The aim is to find the strain along [11-20] under uniaxial stress at which the uniaxial stress of Pb6Te5Se (P-3m1) reaches 1.0 GPa, within 0.1 GPa. Calculations with r2SCAN in VASP are used. Only the settings -2, -1, +1 and +2 % are accessible to the calculations.

We start at +1 % and obtain 0.5 GPa. Because more stretching needs more tensile stress, a value that is too low points to the next setting, +2 %. It gives 1.0 GPa. This lies within the tolerance, and the search is complete.